Screening crystals of 5 elements for a given minimum direct gap

This section identifies which of 10 crystals of 5 elements reaches a minimum direct gap of 6.2 eV to within 0.2 eV. Each candidate is calculated in turn with PBE in Quantum ESPRESSO.

Earlier calculations provide the mean nearest-neighbour distance of each candidate, listed as follows.

| candidate | structure | mean nearest-neighbour distance (Å) |
|---|---|---|
| NaLiTaNbS6 | R3 | 2.387 |
| ZrHfGeSnO6 | R3m | 2.041 |
| KBe2BO3F2 | R32 | 1.612 |
| BaCSNCl | P2_1/m | 2.016 |
| NaLaHfTiO6 | F-43m | 2.138 |
| KLiTaNbO6 | C2 | 2.045 |
| SrZrHfPbO6 | R3m | 2.150 |
| NaLiTaNbO6 | C2 | 2.003 |
| Na2Pb6BiSbO12 | R-3 | 2.200 |
| CaLi2MgP2O8 | P-3 | 1.716 |

For crystals of 5 elements, earlier results indicate that the minimum direct gap is mostly smaller where the mean nearest-neighbour distance is larger. This trend guides the search.

We start with NaLiTaNbS6, which gives 1.0 eV. This is below the target, so a crystal with a smaller mean nearest-neighbour distance is next: KBe2BO3F2, with 1.612 Å. It gives 6.1 eV. This matches the target of 6.2 eV, so the search ends with this crystal.